For AuBr (I4_1/amd), the aim is to find the pressure at which the minimum direct gap becomes 2.040 eV, within 0.050 eV. This was done with PBE, using ABINIT. I should say that runs are possible at 0, 2, 4 and 6 GPa and at nothing in between.

Starting at 4 GPa, the result was 1.308 eV. That is too low, and from one run alone it isn't clear which way to go, so the second run was at 2 GPa. It gave 1.723 eV. A linear estimate from the last two runs gives about 0.5 GPa. The next run was therefore at 0 GPa, the nearest available setting, with a result of 2.019 eV. This result is close enough to 2.040 eV, so no further runs are needed. The search took three runs in total.